## Reaching a set band gap in TiO2 (I4_1/amd) by adjusting the thickness of a film with (001) faces

At which thickness of a film with (001) faces does the band gap of TiO2 (I4_1/amd) come to 1.434 eV, within 0.020 eV? Calculations with PBEsol in VASP 6.6.1 answer this. These calculations start from structures that had already been relaxed with PBE. Results are available for 4.9, 7.3, 9.7 and 12.1 Å, and nowhere in between.

The first run, at 7.3 Å, gives 1.520 eV.

This is too high, and one run does not show which way to go, so a second run follows at 4.9 Å. It gives 1.769 eV.

That step moved away from the target. Going to the other side, the run at 9.7 Å gives 1.423 eV.

This is within the tolerance, so the search ends here.